At which strain along [010] under uniaxial stress does the transverse strain of Ta2O5 (Cmmm) reach -0.593 %, within 0.060 %? We answer this with PBE calculations in the unnamed code. The search is limited to the settings -2, -1, +1 and +2 %.

The search begins at +1 %, with a result of -0.283 %. The value so far is too high. Since a crystal that is stretched in one direction usually shrinks across it, the search moves to +2 %, which gives -0.563 %. The result matches the target of -0.593 % within the tolerance, and the search stops after two runs.